**Finding the strain along [100] under uniaxial stress that gives AlIn4As5 (I-4m2) a chosen mean nearest-neighbour distance**

The task is to find the strain along [100] under uniaxial stress at which the mean nearest-neighbour distance of AlIn4As5 (I-4m2) reaches 2.599 Å, within 0.001 Å. We answer this with PBE+D3 calculations in CP2K. Calculations are available only at the following settings: -2.4, -1.6, -0.8 and 0 %.

We start at 0 % and obtain 2.612 Å. The next run uses −0.8 %. It was chosen because the value so far is too high and because stretching a crystal usually moves its atoms apart. The result is 2.608 Å. Fitting a straight line to the last two runs places the target at about −2.60 %. We take −2.4 %, the nearest available setting, which yields 2.599 Å. The result is within the tolerance, which ends the search.

All runs described so far are summarized below, listed in the order they were performed.

```
strain (%)  mean nearest-neighbour distance (Å)
0                                         2.612
−0.8                                      2.608
−2.4                                      2.599
```